Which biaxial strain in the (001) plane gives NaInO (P4/mmm) a mean nearest-neighbour distance of 2.312 Å? We accept any result within 0.001 Å. To find out, we run CHGNet 0.3.0 calculations in the chgnet package. Keep in mind that only a few settings are available. They are -1.5, -0.75, 0, +0.75 and +1.5 %.

At 0 %, the first calculation yields 2.306 Å. The current value is too low. Here the physics helps, since stretching a crystal usually moves its atoms apart. The next setting is therefore +1.5 %. It gives 2.312 Å. This result is within the tolerance. No more runs are needed.